For Si3C (R3m), the surface energy depends on the thickness of a film with (11-20) faces. Using PBEsol in VASP 6.6.1, we search for the thickness of a film with (11-20) faces that gives 1.12 J/m², within 0.01 J/m². Consider only 4.9, 6.6, 8.2 and 9.9 Å, since runs at any other setting are not possible here.

The run at 4.9 Å returns 1.18 J/m². At the outermost setting the value is too high. The remaining candidates all lie on one side, and the next is 6.6 Å. This run gives 1.13 J/m². This meets the target of 1.12 J/m² within the tolerance. The search ends after two runs.